The aim is the pressure at which ZrTiPb2O6 (Pmm2) has a volume per atom of 12.6 Å³, to within 0.1 Å³. Calculations use r2SCAN in VASP. Runs are restricted to 0, 5, 10 and 15 GPa, and the search is confined to these settings.

The search begins at 0 GPa, with a result of 13.8 Å³. It is known that pressure lowers the volume per atom. Because the current value is too high, the next run used 5 GPa and obtained 13.3 Å³.

The last two runs, joined by a straight line, point to about 12.0 GPa. At 10 GPa, the nearest available setting, the result is 12.9 Å³. A linear estimate puts the target at roughly 13.8 GPa, so the next run is at 15 GPa, the closest setting. It gives 12.5 Å³. Since the result is within the tolerance, the search ends.